At what share of Ta replaced by Nb does Ta2O5 (Pbam) have a lattice parameter c of 3.5430 Å, within 0.0010 Å? This is determined by calculation, using r2SCAN in GPAW 26.7.0. Only the settings 0, 25, 50, 75 and 100 % are available for calculation.

Starting at 0 %, the value obtained is 3.5579 Å. Because the first setting was at the edge of the range and its value was too high, the remaining settings all lie in one direction. 50 % follows and returns 3.5430 Å. The result is within tolerance of the target of 3.5430 Å, and the search closes here.